Search over 11 crystals that contain copper for a formation energy of -0.499 eV/atom within 0.030 eV/atom. Method: PBEsol in SIESTA 5.4.2, one candidate per run. Each candidate's mean nearest-neighbour distance, taken from earlier calculations, is listed below.

| candidate | mean nearest-neighbour distance (Å) |
|---|---|
| MgCuNCl (I-4m2) | 2.107 |
| CoCuS2 (R-3m) | 2.175 |
| SrCu2PbSe4 (Ama2) | 2.567 |
| InCuSeS (Pmm2) | 2.375 |
| Li2CuSn (F-43m) | 2.699 |
| Cu2AgSn (P3m1) | 2.591 |
| ZnCuF4 (Cmmm) | 2.000 |
| NiCu7 (Fm-3m) | 2.504 |
| Cu3IO (Pm-3m) | 2.261 |
| CoCu5Sn6 (R-3) | 2.536 |
| Ti3Nb2Cu5 (P3m1) | 2.626 |

Earlier results for crystals that contain copper show that those with a larger mean nearest-neighbour distance mostly have a higher formation energy. This guides the choice.

1. The first run, for Cu3IO, gives -0.081 eV/atom.
2. To come down, the search turns to a smaller mean nearest-neighbour distance: MgCuNCl (mean nearest-neighbour distance 2.107 Å) yields -0.375 eV/atom.
3. A linear estimate places the target near a mean nearest-neighbour distance of 2.042 Å. Of the remaining candidates, ZnCuF4 (2.000 Å) is closest and yields -1.949 eV/atom.

The search closes without a find. Between 2.000 Å and 2.107 Å, where the results and the guiding rule put the mean nearest-neighbour distance of the wanted crystal, there is no untried candidate. Of all results, the one for MgCuNCl came closest, at -0.375 eV/atom.